The goal is the strain along [010] under uniaxial stress at which TiNbV2O8 (P2/m) has a transverse strain of -0.42 %, to within 0.08 %. Runs use MACE-MPA-0 in MACE. Only the settings -2, -1, +1 and +2 % are available for runs.

The first run, at -2 %, gives 0.82 %. So far the result is too high. It is known that a crystal that is stretched in one direction usually shrinks across it, so +1 % is the next setting to try. It gives -0.41 %. This is within the tolerance, so the search ends.